# Identification of a crystal with a specified ionisation energy among films that contain bismuth

The aim is to identify which of 8 films that contain bismuth has an ionisation energy of 6.1 eV, within 0.1 eV. The ionisation energy is calculated for one candidate at a time with HSE06@PBE in GPAW 26.7.0. The geometries were taken from an earlier relaxation with PBE. For each candidate, the band gap has been obtained in earlier calculations. These values are listed here.

| candidate | crystal structure | film | band gap (eV) |
|---|---|---|---|
| GaBiO3(001) | C2/m | 13.8 Å | 3.2 |
| NaBiO2(001) | C2/c | 9.6 Å | 3.0 |
| BiSb(11-20) | R3m | 6.7 Å | 0.5 |
| Bi2SeO2(101) | I4/mmm | 11.2 Å | 2.1 |
| BiSI(010) | Pnma | 4.2 Å | 2.6 |
| NaBiSe2(001) | Fd-3m | 12.1 Å | 2.1 |
| Bi2Se3(100) | Pnma | 5.8 Å | 1.6 |
| In2BiSb(110) | – | 9 Å, Bi at the surface | 1.0 |

Among films that contain bismuth, a larger band gap has mostly been found together with a higher ionisation energy in earlier results, and the search is guided accordingly. Starting with Bi2Se3(100), a value of 5.9 eV was obtained. Being below the target, the result points to a larger band gap. For NaBiSe2(001) (band gap 2.1 eV), the calculation gave 5.3 eV. The result for NaBiSe2(001) moved away from the target, contrary to the rule of thumb, so the band gap is evidently not the only factor. The search continues. As the last result is too low, NaBiO2(001), with a larger band gap (3.0 eV), was calculated next and gave 5.4 eV. To bring the value up, the next pick had a larger band gap. It was GaBiO3(001), whose band gap was 3.2 eV, and the result was 6.1 eV. The value falls within the tolerance, so the search was stopped at this crystal.